The question addressed here is what pressure gives Sb (R-3m) a mean nearest-neighbour distance of 2.9252 Å, to within 0.0007 Å. Each step is a calculation with PBEsol, carried out in VASP 6.6.1. The available settings are limited to 0, 0.5, 1 and 1.5 GPa.

Run 1 is at 0 GPa and gives 2.9311 Å. The value so far is too high. Since pressure usually brings the atoms closer together, the next run used 1 GPa, which gave 2.9239 Å. The target falls between 0 GPa and 1 GPa. A run at 0.5 GPa, within that range, returns 2.9275 Å. The search closes with no setting found. 1 GPa gives the closest result, 2.9239 Å, and is one of the two neighbouring settings 0.5 GPa and 1 GPa whose results bracket 2.9252 Å. Joining those results with a straight line gives about 0.82 GPa for the target.